## Finding the pressure at which Al2Ga (I4/mmm) reaches a target volume per atom

The task is to tune the pressure for Al2Ga (I4/mmm) until its volume per atom is 15.51 Å³, give or take 0.07 Å³. Each run is a PBE calculation in SIESTA. Only 0, 2.5, 5 and 7.5 GPa can be used as settings.

At 0 GPa, the first run gives 16.99 Å³.

The current result is too high. We know that pressure lowers the volume per atom. So we move to 2.5 GPa. The result there is 16.42 Å³.

The last two runs define a straight line. It meets the target at roughly 6.5 GPa. At 7.5 GPa, the nearest setting, we get 15.55 Å³.

The result lies within the tolerance, so the search is over.